The goal is a volume per atom of 19.10 Å³ for Mo3SnS8 (P-6m2), give or take 0.02 Å³. The question is what biaxial strain in the (0001) plane gets there. We use r2SCAN+D3(BJ) calculations in VASP 6.6.1 to find out. Runs were possible at a fixed set of settings only. These were -0.5, 0, +0.5 and +1 %.

A first calculation at 0 % gives 18.94 Å³. The current value is too low. Here the physics helps, since stretching a crystal usually gives it more volume. The next setting is therefore +1 %. It gives 19.26 Å³. A linear estimate puts the target at roughly +0.50 %. We try +0.5 %, the nearest setting, and get 19.10 Å³. That meets the target of 19.10 Å³, so the search is over.